**Finding the biaxial strain in the (100) plane that gives Al6FeMo (C2/m) a chosen density**

The aim is a density of 4.956 g/cm³ for Al6FeMo (C2/m), within 0.020 g/cm³, and the setting to vary is the biaxial strain in the (100) plane. Each run is an LDA calculation in CP2K. Keep in mind that the only settings I am able to compute are -2.4, -1.2, 0, +1.2 and +2.4 %.

The first run, at −1.2 %, gives 4.861 g/cm³.

Since the value is too low and stretching a crystal usually lowers its density, I shift to −2.4 %. The result there is 4.945 g/cm³.

This is near enough to 4.956 g/cm³, and the search is finished.